This study identifies, by calculation, the pressure required for the lattice parameter a of GaInN2 (P3m1) to equal 3.349 Å within 0.003 Å. All runs use PBEsol as implemented in Quantum ESPRESSO. The search is restricted to the discrete settings 0, 3, 6 and 9 GPa.

An initial run at 9 GPa yields 3.288 Å. The result to date is too low. It is established that pressure usually shortens the lattice parameters, so the search continues with 3 GPa, for which a value of 3.329 Å is obtained. A straight line through the last two runs reaches the target at approximately 0.1 GPa. The nearest available setting, 0 GPa, gives 3.351 Å. The target is reproduced within the tolerance, and the search terminates at this point.